**Using pressure to adjust the transverse speed of sound of C (diamond)**

Our task is to find the pressure that brings the transverse speed of sound of C (diamond) to 12.29 km/s, within 0.01 km/s. Each trial is a calculation with PBEsol, run in Quantum ESPRESSO 7.5. The available settings are limited to 0, 3, 6, 9 and 12 GPa. Other settings cannot be computed.

Our first run is at 0 GPa. It yields 12.20 km/s. The opening run, at one extreme of the settings, fell short of the target. Because of this, only settings on one side are left. We try 6 GPa next and obtain 12.26 km/s. A linear estimate from the last two runs puts the target at about 9.0 GPa. The closest setting we can use is 9 GPa, and it gives 12.29 km/s. This is within the tolerance of the target, so the search ends after three runs.